We determine the pressure at which the mean nearest-neighbour distance of AlP (zinc blende) reaches 2.3379 Å within 0.0020 Å, using PET-OMAD-S calculations in UPET. Calculations are available only at the following settings: 0, 1.5, 3 and 4.5 GPa.

An initial run at 0 GPa gives 2.3689 Å. It is known that pressure usually brings the atoms closer together. As the value so far is too high, the search moves to 1.5 GPa, which gives 2.3551 Å. From a straight line through the last two runs, the target lies at about 3.4 GPa. The run at 3 GPa, the closest available setting, gives 2.3424 Å. The change was in the right direction but insufficient. Continuing to 4.5 GPa gives 2.3305 Å. The search ends without a match. Adjacent settings 3 GPa and 4.5 GPa bracket the target of 2.3379 Å, yet both results fall outside the tolerance. The nearest result is 2.3424 Å, from 3 GPa, and a straight line between the two reaches the target near 3.6 GPa.

For reference, the full set of runs is tabulated below in order of execution.

```
pressure (GPa)  mean nearest-neighbour distance (Å)
0                                            2.3689
1.5                                          2.3551
3                                            2.3424
4.5                                          2.3305
```